### Finding the biaxial strain in the (0001) plane that gives C (R-3m) a target strain normal to the plane

We look for the biaxial strain in the (0001) plane at which C (R-3m) has a strain normal to the plane of 0.34 %, within 0.03 %, using GFN1-xTB calculations in tblite 0.8.0. Calculations are available only at the following settings: -2.4, -1.2, +1.2 and +2.4 %.

Starting at +1.2 %, the run gives -0.07 %. So far the result is too low. It is known that a crystal that is stretched in a plane usually gets thinner across it. The search therefore continues with -2.4 % and obtains 0.36 %. That falls within the tolerance, which ends the search. It took two runs in total.